The task is to find the pressure at which GaP (wurtzite) has a lattice parameter a of 3.823 Å, to within 0.001 Å. Calculations with PBEsol, run in VASP 6.6.1, are used for this. The admissible settings are 0, 0.5, 1, 1.5 and 2 GPa, and no values between them are computed.

The first run, at 0 GPa, gives 3.831 Å. The value so far is too high. Since pressure usually shortens the lattice parameters, the next setting is 1 GPa, which gives 3.816 Å.

A straight line through the last two points puts the target near 0.53 GPa. We run at 0.5 GPa, the nearest available setting, and obtain 3.823 Å. This meets the target of 3.823 Å within the tolerance. The search is complete.